Goal: find the shear strain ε_xy at which KTaO3 (cubic perovskite) has a minimum direct gap of 2.72 eV, give or take 0.01 eV. Method: PBEsol in the unnamed code. Calculations were possible at 0, +0.33, +1, +1.67 and +2 %, and at no other settings.

First run at 0 %: 2.75 eV.

The value from the first run is too high, and that run used the end setting of the range. So the only settings worth trying are on the opposite side. With +1 % the result is 2.67 eV.

Drawing a straight line through the last two results puts the target near +0.37 %. I ran the nearest setting, +0.33 %, and got 2.72 eV.

That meets the target of 2.72 eV within the tolerance. The search is finished.